The share of Mg replaced by Cd needed for a set mean nearest-neighbour distance of MgO (rock salt)

At which share of Mg replaced by Cd does the mean nearest-neighbour distance of MgO (rock salt) reach 2.191 Å, within 0.010 Å? Answered by PBEsol calculations in VASP 6.6.1. Runs are possible only at 0, 25, 50, 75 and 100 %.

The first setting, 75 %, gives 2.313 Å.

Too high, and the direction is not yet known, so a second run at 25 %: 2.198 Å.

That meets the target of 2.191 Å within tolerance after two runs. Search complete.